At which biaxial strain in the (001) plane does the density of Zr4As4C (I4/mmm) come to 4.708 g/cm³ within 0.009 g/cm³? This was determined from a series of PET-OMat-S calculations performed with UPET 0.3.1. Runs are available at -3.6, -2.4, -1.2 and 0 % and at no other settings.

The first run, at -3.6 %, gives 4.881 g/cm³. The value obtained so far is too high. Since stretching a crystal usually lowers its density, the next run was made at -2.4 %, which gives 4.818 g/cm³.

A straight line through the last two runs reaches the target at about -0.3 %. The nearest available setting is 0 %, which gives 4.706 g/cm³. This lies within the tolerance, and the search ends here.

The runs discussed in this section are tabulated below in order of execution.

```
strain (%),density (g/cm³)
-3.6,4.881
-2.4,4.818
0,4.706
```